There are 10 crystals that contain magnesium to choose from. The aim is a shear modulus of 19.7 GPa, within 2.0 GPa. Candidates are calculated one after the other with PET-OMat-S in UPET. The table below gives the volume per atom of each candidate, taken from earlier calculations.

| candidate | structure | volume per atom (Å³) |
|---|---|---|
| MgScBiSb | P4/nmm | 25.3 |
| MgFeCuMo | P4mm | 14.4 |
| MgTe | R3m | 34.5 |
| Mg3H3N | Pm-3m | 10.7 |
| Mg3Be2CdTe6 | Cm | 30.5 |
| Mg6Sb2AsP | C2/m | 25.9 |
| MgVAsP | P-3m1 | 17.0 |
| Mg3Cu3As4 | P-43m | 20.3 |
| Mg3SnTe2S2 | P4/mmm | 24.6 |
| MgFe2B2 | I4/mmm | 10.0 |

We draw on earlier results for crystals that contain magnesium. In these, a larger volume per atom usually comes with a lower shear modulus. The search is guided accordingly.

The starting candidate is MgFeCuMo. The value obtained is 50.4 GPa. The value is too high. A larger volume per atom is called for, so Mg3SnTe2S2 comes next (24.6 Å³). The result is 27.1 GPa. On a linear estimate, the target corresponds to a volume per atom of about 27.8 Å³. The nearest remaining candidate is Mg6Sb2AsP, with a volume per atom of 25.9 Å³. It yields 23.4 GPa. This is too high. The next candidate should have a larger volume per atom. We take Mg3Be2CdTe6, with a volume per atom of 30.5 Å³. It gives 16.4 GPa. The search ends here without a match. The results so far, together with the rule that guided the search, place the wanted crystal at a volume per atom between 25.9 Å³ and 30.5 Å³. None of the untried candidates lies in that range. The closest result was that of Mg3Be2CdTe6, at 16.4 GPa.